## Selecting from crystals that contain manganese by volume per atom

Among 13 crystals that contain manganese, we seek one with a volume per atom of 19.40 Å³ ± 0.30 Å³, computing candidates in turn with PBE+U using SIESTA 5.4.2.

Each candidate's mean atomic mass is available beforehand:

```
candidate,structure,mean atomic mass (u)
CsRbMnF6,F-43m,43.03
V2Mn2O7,C2/m,29.43
CsNaMnF6,F-43m,36.09
Rb3MnF6,I4/mmm,42.53
CsMnF3,cubic perovskite,48.97
NaMnO2,P-1,27.48
MnF2,rutile,30.98
CsKMnF6,F-43m,37.88
MnSO4,Cmcm,25.17
VMn2PO7,Cm,27.62
Mn2P2O7,C2/m,25.80
MnCO3,R-3c,22.99
MnCoO3,R-3,32.37
```

Earlier results for crystals that contain manganese show that a higher mean atomic mass mostly goes with a larger volume per atom, which guides the choice. First, CsKMnF6 is calculated: 18.58 Å³. To raise the result, the next candidate has a higher mean atomic mass: Rb3MnF6 at 42.53 u, yielding 19.26 Å³. This crystal fulfils the requirement, and the search is complete after two runs.